Calculations with r2SCAN in VASP are used to find the biaxial strain in the (0001) plane at which the minimum direct gap of LaLuAl2O6 (R32) comes to 5.50 eV, within 0.01 eV. Before the values were calculated, the structures were relaxed with PBE. Runs are possible at 0, +1, +2 and +3 % and at no other settings.

A first run was made at 0 %, giving 5.55 eV. The first run was made at an end of the available range, and the value obtained was too high. Only settings on one side therefore remain, and +2 % is used next. A value of 5.43 eV is obtained. According to a straight line through the last two points, the target lies at about +0.8 %. A run at the nearest setting, +1 %, yielded 5.50 eV. The value is accepted, since it falls within the tolerance of the target. The search ends after three runs.